Looking for the strain along [0001] under uniaxial stress that gives Al3GaIn2N6 (P31m) the wanted mean nearest-neighbour distance

Goal for Al3GaIn2N6 (P31m): find the strain along [0001] under uniaxial stress at which its mean nearest-neighbour distance reaches 1.965 Å, within 0.001 Å. We calculate this with PBE in VASP. The available settings are limited to -2.4, -1.2, 0, +1.2 and +2.4 %, and the answer must be sought among these.

We started at 0 % and got 1.952 Å.
With the value too low and knowing that stretching a crystal usually moves its atoms apart, we step over to +2.4 %. That run gives 1.965 Å.
This falls within the tolerance of the target, and the search ends after two runs.